# Finding the biaxial strain in the (001) plane that gives CaF2 (fluorite) a set volume per atom

Target: a volume per atom of 13.695 Å³ for CaF2 (fluorite), within 0.050 Å³. Calculations with rev-vdW-DF2 in CP2K search over biaxial strain in the (001) plane. The search is limited to runs at -2.4, -1.2, 0, +1.2 and +2.4 %.

Run one: -1.2 %, with 13.489 Å³. The current value is too low. As stretching a crystal usually gives it more volume, the search steps to +1.2 % and obtains 13.975 Å³. A linear estimate from the last two runs puts the target near -0.2 %. The closest setting, 0 %, yields 13.729 Å³. This is within tolerance of the target, 13.695 Å³, and the search ends after three runs.